**Selection among crystals that contain zirconium by elastic constant C33**

This section searches 10 crystals that contain zirconium for an elastic constant C33 of 404 GPa within 10 GPa, calculating one candidate at a time with PET-OMAD-S in UPET. Earlier calculations provide the formation energy for all candidates. These values are collected below.

```
candidate   structure  formation energy (eV/atom)
ZrW2N3          P-3m1                     -0.6207
ZrHf3Mo8          R3m                     -0.1506
Zr2HfNbN4       P-6m2                     -1.7816
ZrCu2Bi2        P-3m1                     -0.1096
Zr3Nb2Al3    P6_3/mcm                     -0.3488
Zr4Sb4C        I4/mmm                     -0.0124
ZrTi4Nb3N8        R3m                     -1.6636
Zr3PC             R3c                     -0.8977
ZrSn3S8          R-3m                     -0.6779
ZrNb3Al2C2       P3m1                     -0.6130
```

In earlier results for crystals that contain zirconium, the formation energy and the elastic constant C33 mostly move in opposite directions, a higher formation energy corresponding to a lower elastic constant C33. This trend directs the search.

The first calculation, for ZrNb3Al2C2, yields an elastic constant C33 of 271 GPa. This is too low, so a crystal with a lower formation energy is taken next: Zr3PC, with a formation energy of -0.8977 eV/atom. It gives 217 GPa. The result for Zr3PC moved away from the target, contrary to the rule of thumb, so the formation energy alone does not determine the outcome. The search continues. Being below the target, the result points to a crystal with a lower formation energy. For ZrTi4Nb3N8, with -1.6636 eV/atom, the calculation gives 408 GPa. This crystal is therefore the one sought, and the search ends.